Using PBEsol in VASP 6.6.1, we vary the share of As replaced by Sb for AlAs (zinc blende) until its volume per atom comes to 24.356 Å³, within 0.300 Å³. We can run the calculations at 0, 25, 50, 75 and 100 %, and at no other settings.

The first run, at 50 %, gives 26.003 Å³. The value is above the target. Since one run gives no direction, we try 75 % next, which gives 27.634 Å³.

A linear estimate from the last two runs puts the target near 25 %. We run at 25 %, the closest setting available, and get 24.440 Å³. This result is close enough to 24.356 Å³, so we stop here.

The runs described above are listed here in the sequence in which they were done.

| share replaced (%) | volume per atom (Å³) |
|---|---|
| 50 | 26.003 |
| 75 | 27.634 |
| 25 | 24.440 |